## Selecting a crystal with a prescribed Young's modulus from crystals that contain arsenic

The search covers 12 crystals that contain arsenic and seeks a Young's modulus of 100.11 GPa, within 9.00 GPa. The Young's modulus of each candidate is calculated separately with PBE in VASP 6.6.1.

Earlier calculations provide the volume per atom for all candidates. These values are collected below.

```
candidate,structure,volume per atom (Å³)
Mo2AsP,Pmn2_1,15.5
WSiAs,P4/nmm,15.7
Al2GaInSb2As2,Fmm2,28.2
BaMg2As2,P-3m1,27.5
LaAsO4,I4_1/amd,15.4
Al4Sb3As,P-43m,28.5
Na4Au2SbAs,Amm2,24.8
Li2TaAsO6,P4/m,10.5
Al4As3P,I-42m,22.8
K2Sn2SbAs,P3m1,35.3
BaCa2AsP,P4mm,36.7
ZrCoAs,half-Heusler,16.6
```

Among crystals that contain arsenic, a larger volume per atom mostly goes with a smaller value of Young's modulus, according to earlier results. The search makes use of this. The search starts with ZrCoAs, whose Young's modulus comes out as 206.56 GPa. The result lies above the target. The search therefore moves to Al2GaInSb2As2, whose volume per atom is larger at 28.2 Å³, and obtains 75.35 GPa. The last two results, joined by a straight line, point to a volume per atom of about 26.0 Å³. Na4Au2SbAs, with 24.8 Å³, is the closest remaining candidate and gives 35.07 GPa. The calculation for Na4Au2SbAs did not bring the result closer to the target, which shows that factors other than the volume per atom play a part. The search goes on. To raise the value, the next candidate is Al4As3P, with a smaller volume per atom of 22.8 Å³. Its result is 104.26 GPa. This crystal matches the target 100.11 GPa, so the search stops here after four runs.